At which share of P replaced by Sb does the volume per atom of GaInP2 (R3m) reach 24.55 Å³? A deviation of 0.40 Å³ is allowed. The runs use SevenNet-l3i5 in SevenNet. The settings at which a calculation may be performed are restricted to 0, 25, 50, 75 and 100 %.

Start at 0 %. The result is 23.57 Å³.

An end setting was tried first, and the value was too low. The remaining settings all lie on one side of it. Next comes 50 %, which gives 28.05 Å³.

One result is above the target, the other below. They come from 0 % and 50 %. The next run is at 25 %, and it yields 25.74 Å³.

No setting meets the target of 24.55 Å³. The target lies between the results for 0 % and 25 %. These two settings are neighbours. Neither result is within the tolerance. The closest is 0 %, at 23.57 Å³. A straight line between the two results reaches 24.55 Å³ at about 11 %.